### In2Cu2Te3S (C2): adjusting strain along [001] under uniaxial stress to reach a wanted volume per atom

At what strain along [001] under uniaxial stress does the volume per atom of In2Cu2Te3S (C2) come to 27.79 Å³, within 0.01 Å³? Calculations with r2SCAN in VASP 6.6.1 will settle this. The calculations are limited to a fixed set of settings, namely 0, +0.8, +1.6 and +2.4 %, and no values in between are available.

The first run, at +0.8 %, gives 27.84 Å³.

The value so far is too high. Since stretching a crystal usually gives it more volume, the next setting should lie on the side this indicates, and so we take 0 %, which gives 27.79 Å³. That meets the tolerance, and we can stop after two runs.